### Identifying a crystal with a given minimum direct gap among crystals that contain selenium

We search 14 crystals that contain selenium for one with a minimum direct gap of 1.332 eV to within 0.100 eV. Candidates are calculated one after another using HSE06 in the unnamed code. Prior to these calculations, the structures were relaxed with PBE.

For all candidates, the mean atomic mass is known in advance, as given in the following table.

\begin{tabular}{lrr}
\hline
candidate & structure & mean atomic mass (u) \\
\hline
Mg7HgSe2S6 & Cm & 45.06 \\
Na2Nb2Se3O3 & R3 & 51.67 \\
Mg3SeS2 & P3m1 & 36.00 \\
GaCuSe2 & I-42d & 72.80 \\
Na3SbSe4 & I-43m & 63.33 \\
HfPtSe2S2 & Imm2 & 99.27 \\
Zn3Be2Te3Se2 & R3m & 75.49 \\
HgSe & P3\_221 & 139.78 \\
Pb3Se2S & Immm & 135.27 \\
BaZnSeO & Pm & 74.42 \\
MgSeO4 & Cmcm & 27.88 \\
Ca2Zn3Te3Se2 & R3m & 81.70 \\
BaCdSeO & Pm & 86.18 \\
Zn2Pb2Te3Se & R3m & 125.87 \\
\hline
\end{tabular}

In crystals that contain selenium, as earlier results show, those with a higher mean atomic mass mostly have a smaller minimum direct gap. The search is directed accordingly.

The search begins with Na3SbSe4. Its minimum direct gap is 1.864 eV. This is too high, so a crystal with a higher mean atomic mass comes next: Ca2Zn3Te3Se2, whose mean atomic mass is 81.70 u. It gives 1.369 eV. The search thus ends with this crystal, which meets the target within the tolerance.